For LiPt2Sn (P6_3/mmc), the biaxial strain in the (0001) plane is to be found at which the density equals 11.597 g/cm³ to within 0.010 g/cm³. The question is answered by calculations with PBE, using CP2K 2026.2. No settings other than -0.75, 0, +0.75 and +1.5 % were considered in the calculations.

The search is started at +1.5 %, where 11.510 g/cm³ is obtained.

The next run used 0 %, which gave 11.669 g/cm³. This setting was chosen on the side indicated by physics, since stretching a crystal usually lowers its density and the preceding value was too low.

A straight line through the last two runs reaches the target at about +0.68 %. The nearest available setting is +0.75 %, which gives 11.593 g/cm³.

With 11.593 g/cm³ at +0.75 %, the target is reached. The search required three runs.